Goal: find the biaxial strain in the (100) plane at which ScGe (Cmcm) has a Fermi velocity of 4.368 ×10⁵ m/s, within 0.006 ×10⁵ m/s. We use PBEsol calculations in VASP. Values are available at -1, -0.5, 0, +0.5 and +1 %. Other settings have no entries.

We start at +1 %. This gives 4.336 ×10⁵ m/s. The first run used a setting at one end of the range. Its result was too low. Only settings on one side are left. The next run uses +0.5 % and gives 4.368 ×10⁵ m/s. This is within the tolerance. The search ends here.